# Degree of spin polarisation near the Fermi level search among crystals that contain titanium

The degree of spin polarisation near the Fermi level of 10 crystals that contain titanium is calculated one by one with PW91 (GPAW) until one reaches 39.35 % within 3.00 %. Geometry from a prior relaxation with PBE. Listed below: candidates and mean atomic mass (known beforehand).

| candidate | structure | mean atomic mass (u) |
|---|---|---|
| CsTiCl3 | P6_3/mmc | 57.4 |
| TiIn3O6 | R3 | 48.8 |
| TiAl3O6 | R3 | 22.5 |
| LaTiRuSnO6 | F-43m | 50.3 |
| TiVO4 | I-4m2 | 27.1 |
| HfTiCoSi2 | I-4m2 | 68.3 |
| TiGa3O6 | R3 | 35.3 |
| TiCo4W | F-43m | 77.9 |
| ZrTiCoSi2 | I-4m2 | 50.8 |
| TiVCrN3 | P3m1 | 32.1 |

Earlier results for crystals that contain titanium show that a higher mean atomic mass mostly goes with a lower degree of spin polarisation near the Fermi level. This guides the choice of candidates here.

Began with CsTiCl3, which gives 87.20 %.

Too high, so the search moves to a higher mean atomic mass. TiCo4W, with 77.9 u, gives 15.64 %.

A line through the last two points gives mean atomic mass near 71.1 u. HfTiCoSi2, at 68.3 u, is nearest. Result 37.03 %.

Accepted as the crystal looked for. Total: three runs.